How biaxial strain in the (0001) plane controls the mean nearest-neighbour distance of MgZnO2 (R3m)

Calculations in VASP 6.6.1 with PBEsol+D3(BJ) are used here. They should find the biaxial strain in the (0001) plane at which MgZnO2 (R3m) reaches a mean nearest-neighbour distance of 1.946 Å, within 0.001 Å. We may pick from -1.2, 0, +1.2 and +2.4 %. No other setting can be run.

Run one is at 0 %. It yields 1.956 Å.
Here the result is too high. It is known that stretching a crystal usually moves its atoms apart. Following this, we try -1.2 %. It yields 1.947 Å.
It meets the tolerance. In total the search took two runs.